Search over biaxial strain in the (0001) plane for a target Fermi velocity of Hf (hcp)

Which biaxial strain in the (0001) plane gives Hf (hcp) a Fermi velocity of 4.11 ×10⁵ m/s within 0.02 ×10⁵ m/s? Calculations with PBE in CP2K 2026.2 answer this. Runs are restricted to -2, -1, 0, +1 and +2 %, with no intermediate settings possible.

A first calculation at 0 % returns 4.06 ×10⁵ m/s. With the value too low and only one point so far, the next calculation is placed at -1 %, which yields 3.95 ×10⁵ m/s.

The step went the wrong way, so we try the other side, at +2 %, and obtain 4.24 ×10⁵ m/s. A straight line through the last two runs reaches the target at about +0.7 %. The nearest available setting is +1 %, which gives 4.15 ×10⁵ m/s. Between the neighbouring settings 0 % and +1 %, the result crosses 4.11 ×10⁵ m/s, but neither setting lands within the tolerance. The nearest result is 4.15 ×10⁵ m/s, at +1 %. Interpolating linearly between the two gives about +0.6 % for the target.

Table of all runs in chronological order:

<table>
<tr><th>strain (%)</th><th>mean Fermi velocity (×10⁵ m/s)</th></tr>
<tr><td>0</td><td>4.06</td></tr>
<tr><td>-1</td><td>3.95</td></tr>
<tr><td>2</td><td>4.24</td></tr>
<tr><td>1</td><td>4.15</td></tr>
</table>